The change in volume per atom of ZrC (rock salt) should come to −3.39 %, within 0.20 %. The question is which pressure achieves this, and PBE calculations in CP2K settle it. The calculations could be run only at 4, 8, 12 and 16 GPa.

The first run, at 4 GPa, gives −1.71 %.

The first result, from an end of the range, was too high. All remaining settings lie on one side of it. The next choice is 8 GPa. That run returns −3.29 %. That counts as a match for −3.39 %. The search stops after two runs.